We search 10 crystals that contain arsenic for one with a maximum zone-centre phonon frequency without LO shift of 331.5 cm⁻¹ to within 40.0 cm⁻¹, running rev-vdW-DF2 calculations in VASP 6.6.1 one candidate at a time.

The table below lists the mean nearest-neighbour distance for every candidate, taken from earlier calculations.

| candidate | structure | mean nearest-neighbour distance (Å) |
|---|---|---|
| LiAsO2 | P4mm | 1.9268 |
| As2O3 | Fd-3m | 1.8352 |
| As2Te2Se | R-3m | 2.8292 |
| SiPbAs2 | R3m | 2.4746 |
| Al2B2AsN3 | Pmm2 | 1.6414 |
| InBAsN | Amm2 | 1.7358 |
| BAs | P-6m2 | 1.9563 |
| AsP5 | Cm | 2.2757 |
| B2AsN | P-6m2 | 1.7636 |
| NaAl2As2 | R-3m | 2.5834 |

Among crystals that contain arsenic, a larger mean nearest-neighbour distance has mostly gone with a lower maximum zone-centre phonon frequency without LO shift in earlier results, which helps us decide what to try.

The search begins with As2Te2Se, which gives 213.7 cm⁻¹. Since the result is below the target, we pick a crystal with a smaller mean nearest-neighbour distance, namely NaAl2As2 (2.5834 Å). It gives 324.4 cm⁻¹. This crystal is the one we were looking for, and the search stops here.